Which of 12 crystals that contain nitrogen has a volume per atom of 15.4 Å³ (tolerance 0.4 Å³)? Candidates are evaluated sequentially with r2SCAN+D3(BJ) in VASP.

The candidates and their known mean atomic mass:

| candidate | structure | mean atomic mass (u) |
|---|---|---|
| B6SbN5 | Amm2 | 21.4 |
| VS6N2 | R3 | 30.1 |
| InB5N6 | P3m1 | 21.1 |
| InBPN | R3m | 42.7 |
| AlBPN | R3m | 20.7 |
| Al4B4SbN7 | Pmm2 | 23.2 |
| ZrHf2TiBr4N4 | Fmm2 | 72.6 |
| AlBN2 | P-6m2 | 16.5 |
| AlBAsN | Amm2 | 31.7 |
| FeSn2C6N6 | P-3 | 30.0 |
| B5Sb3N8 | P3m1 | 33.2 |
| AlBSbN | P-6m2 | 43.4 |

The selection is guided by earlier results for crystals that contain nitrogen: in these, mean atomic mass and volume per atom mostly increase together. Starting with AlBSbN, the volume per atom is 19.9 Å³. The next candidate, Al4B4SbN7, has a lower mean atomic mass of 23.2 u, chosen because the last result was too high. Its result is 13.0 Å³. Assuming a straight line through the last two results, the target lies at a mean atomic mass of about 30.2 u. VS6N2 (30.1 u) is closest and yields 17.1 Å³. A linear estimate in mean atomic mass gives about 27.2 u. The best match left is FeSn2C6N6 (30.0 u), with 15.6 Å³. This is the crystal that was sought, and the search ends.